Choosing the biaxial strain in the (001) plane that gives Fe4CoNi2Pd (Amm2) a wanted net spin moment per atom

We look for the biaxial strain in the (001) plane at which Fe4CoNi2Pd (Amm2) has a net spin moment per atom of 1.724 μB. A deviation of up to 0.005 μB is accepted. The calculations use PBEsol in the unnamed plane-wave code. Runs can be carried out at 0, +1.5, +3 and +4.5 % and at no other settings.

A first calculation at 0 % yields 1.700 μB. The first run was made at a setting at one end of the range, and its value was too low, so only settings on one side remain. The next run therefore uses +3 %, which gives 1.750 μB. A straight line through the two latest runs suggests about +1.4 %. The run is made at +1.5 %, the closest available setting. It gives 1.724 μB. That meets the target of 1.724 μB. No further runs are needed.